The aim of this search is to find the strain along a shortest lattice vector under uniaxial stress at which the band gap of WSeS (single layer) reaches 1.352 eV, within 0.020 eV. Each run is a WC calculation in FLEUR MaX-R8.1. The calculations start from structures that were relaxed earlier with r2SCAN. The set of settings for which runs can be carried out is fixed to 0, +1, +2 and +4 %.

The search starts at 0 %, where the result is 1.655 eV. With the first run at the edge of the available settings already too high, the search can only continue in one direction. It proceeds to +2 %, where the result is 1.540 eV. The direction was right, and the next run goes further along it, to +4 %. The result there is 1.352 eV. With this result inside the tolerance, the workflow stops, having used three runs in total.